# Among crystals of two elements: a crystal with a target elastic constant C11

Here, 9 crystals of two elements are candidates. One of them should have an elastic constant C11 of 71 GPa, within 5 GPa. The candidates are calculated one by one with PBE+D3(BJ), using ABINIT. For each candidate, mean nearest-neighbour distance has already been calculated. The results are given in the table.

\begin{tabular}{lr}
\hline
candidate & mean nearest-neighbour distance (Å) \\
\hline
BP (zinc blende) & 1.9520 \\
CsBr (CsCl type) & 3.7324 \\
RbF (rock salt) & 2.8454 \\
CsCl (CsCl type) & 3.5885 \\
InP (zinc blende) & 2.5526 \\
MgCl2 (CdI2 type) & 2.5036 \\
MgI2 (CdI2 type) & 2.9119 \\
MgBr2 (CdI2 type) & 2.6725 \\
ZnO (zinc blende) & 1.9838 \\
\hline
\end{tabular}

It has been found for crystals of two elements that, where the mean nearest-neighbour distance is larger, the elastic constant C11 is mostly lower. This guides the search.

The first candidate is MgBr2. Its elastic constant C11 comes out as 61 GPa. The result is too low. A smaller mean nearest-neighbour distance is therefore sought. MgCl2 is chosen (2.5036 Å), and it gives 73 GPa. The search ends with MgCl2. Its result, 73 GPa, meets the target of 71 GPa. The total is two runs.